### Finding a crystal with a set band gap among crystals that contain oxygen

Which of 10 crystals that contain oxygen has a band gap of 2.8 eV, within 0.1 eV? The search answers this by calculating one candidate at a time with PW91 in GPAW.

Previous calculations provide the formation energy of all candidates. The table below lists them.

| candidate | structure | formation energy (eV/atom) |
|---|---|---|
| HfTiGe2O6 | Amm2 | -2.311 |
| AlGaIn2O6 | P-6m2 | -2.001 |
| Ca2InAgO4 | P4/mmm | -1.705 |
| MgPtO2 | R-3m | -1.478 |
| LiNiBrO6 | P312 | -0.318 |
| La2ScAlO6 | P4/mmm | -3.360 |
| CoPtO2 | R-3m | -0.876 |
| LaLuO3 | P3m1 | -3.426 |
| AlInCu2O4 | P-3m1 | -1.522 |
| Sc2CdO4 | spinel | -2.899 |

Among crystals that contain oxygen, a higher formation energy mostly goes with a smaller band gap. The search uses this to pick candidates.

Candidate 1 is MgPtO2, with a band gap of 0.0 eV.

This is below the target. The next crystal is LaLuO3, whose formation energy of -3.426 eV/atom is lower. It gives 4.1 eV.

A straight line through the last two results puts the target at a formation energy of about -2.808 eV/atom. Among the remaining candidates, Sc2CdO4 comes nearest, at -2.899 eV/atom. It gives 2.8 eV.

The result matches the target of 2.8 eV within the tolerance. The search ends with this crystal.